## Finding the biaxial strain in the (001) plane that gives MoSiGe (I4mm) a chosen in-plane stress

The aim is to find the biaxial strain in the (001) plane at which MoSiGe (I4mm) has an in-plane stress of 11.8 GPa, within 1.0 GPa. The runs use LDA in CP2K. Runs can be made at -3, -1.5, +1.5 and +3 % only.

The first run, at -3 %, gives -15.7 GPa. The last result was too low. In general, more stretching needs more tensile stress. This led to -1.5 % as the next setting, with a result of -7.4 GPa. The last two runs define a straight line. It meets the target at about +2.0 %. The next run is at +1.5 %, the nearest setting. The result is 6.6 GPa. By a linear estimate, the target lies at about +2.6 %. The run is made at +3 %, the nearest possible setting. It yields 12.3 GPa. This is within the tolerance, and the search ended.